# Search among crystals that contain ruthenium for a target quasiparticle mass enhancement

A quasiparticle mass enhancement of 1.340, within 0.030, is the target of this search among 10 crystals that contain ruthenium. For each candidate, the quasiparticle mass enhancement is obtained from a separate PBEsol+DMFT calculation in w2dynamics. Relaxed structures from r2SCAN served as input for the calculations reported here. The DMFT results are for the paramagnetic state at 600 K.

Earlier calculations provide the maximum instantaneous d-shell moment for each candidate. These values are collected below.

```
candidate     structure  max. instantaneous moment of a d shell (μB)
Ca2LiRuO6          I4/m                                         1.75
RuSn2            I4/mcm                                         1.46
TaCuRu2         Heusler                                         1.49
Al2Ru      antifluorite                                         1.34
BaRu2As2         I4/mmm                                         1.47
In3Ru2Pb           Fmmm                                         1.46
GaRu3        Cu3Au type                                         1.58
K2ZrRuO6          Fm-3m                                         1.97
AlGaRu2         Heusler                                         1.44
CoRu5Sn6           C2/m                                         1.70
```

Earlier results for crystals that contain ruthenium show that those with a larger maximum instantaneous d-shell moment mostly have a larger quasiparticle mass enhancement. This is used to guide the choice of candidates. As the first candidate, RuSn2 is calculated, and its quasiparticle mass enhancement comes out as 1.135. This result is below the target, so a crystal with a larger maximum instantaneous d-shell moment is taken next: GaRu3, whose maximum instantaneous d-shell moment is 1.58 μB. It gives 1.360. This is within the tolerance around the target of 1.340, so this crystal is the one sought. The search is ended after two runs.